Biaxial strain in the (001) plane as a control on the density of Al4Bi2O9 (Pbam)

Our target is a density of 6.41 g/cm³ for Al4Bi2O9 (Pbam), within 0.01 g/cm³. We vary the biaxial strain in the (001) plane and calculate each setting with PET-OMat-S+D3(BJ) in UPET. We treat the settings as a discrete list: -2.25, -1.5, -0.75 and 0 %. A run at any value outside this list is not possible.

A first calculation at -1.5 % gives 6.34 g/cm³. So far the result is too low. We know that stretching a crystal usually lowers its density. This points us to -2.25 %, and the run there gives 6.41 g/cm³. The result matches 6.41 g/cm³ within the tolerance, which ends the search.